Finding the strain along [010] under uniaxial stress that gives Mg2ZrO4 (Imma) a wanted effective electron mass

Question: at what strain along [010] under uniaxial stress is the effective electron mass of Mg2ZrO4 (Imma) equal to 1.23 mₑ, within 0.01 mₑ? Method: PBE calculations with SIESTA. All structures had first been relaxed with a separate method, PBEsol. The choice is limited to 0, +1, +2 and +3 %, the only settings at which runs can be made.

A first run at +3 % gives 1.35 mₑ. The first result, taken at an end of the range, was too high. That leaves settings on one side only, so we go on with +1 %, which yields 1.23 mₑ. That is close enough to the target of 1.23 mₑ, and we are done after two runs.